### Tuning the minimum direct gap of CdSe (wurtzite) by shear strain between [11-20] and [0001]

Target: a minimum direct gap of 2.642 eV for CdSe (wurtzite), within 0.006 eV. The setting varied is shear strain between [11-20] and [0001], and the minimum direct gap is calculated with PBE0-1/3 using VASP. Prior to the calculations, each structure was relaxed with HSE06. Only the following settings can be checked: 0, +2.25, +4.5 and +6.75 %.

Starting at 0 % yields 2.721 eV. Too high at the extreme setting means every candidate left lies on one side of it. The next run uses +4.5 % and returns 2.645 eV. This lies within tolerance of the target of 2.642 eV, and the search ends after two runs.